**Locating the pressure at which SrCdF4 (R-3m) reaches a target volume per atom**

We search for the pressure at which the volume per atom of SrCdF4 (R-3m) reaches 13.1 Å³ within 0.1 Å³, using PBEsol calculations in VASP. The available settings are limited to 0, 4, 8 and 12 GPa.

At 0 GPa, the first calculation yields 14.5 Å³. So far the result is too high. From physics, pressure lowers the volume per atom. This points to 4 GPa, and the run gives 13.9 Å³. A linear estimate from the last two runs places the target near 9.3 GPa. We run the closest available setting, 8 GPa, and obtain 13.5 Å³. A straight line through the last two runs reaches the target at about 12.0 GPa. The nearest available setting is 12 GPa, which gives 13.1 Å³. The search ends at 12 GPa, which gives 13.1 Å³ and thus meets the target.